For Zn4TeSeS2 (Pmm2), the aim is a minimum direct gap of 2.066 eV within 0.006 eV. The biaxial strain in the (010) plane is varied, and each setting is calculated with HSE06@PBE in GPAW 26.7.0. The geometries were taken from an earlier relaxation with PBEsol. The available settings for this search are -3, -2, -1 and 0 %, so the answer has to be taken from these alone.

The first run, at 0 %, gives 2.131 eV. Since the value from the first run is too high and that run already used the end of the range, every remaining candidate lies on one side. The next candidate, -1 %, gives 2.110 eV. Drawing a straight line through the two most recent points gives roughly -3.1 % for the target. The closest setting we can use is -3 %, and it yields 2.002 eV. Based on a linear estimate through the last two runs, the target should lie at about -1.8 %. At -2 %, the nearest available setting, the result is 2.069 eV. This is within the tolerance, and the search ends with four runs in total.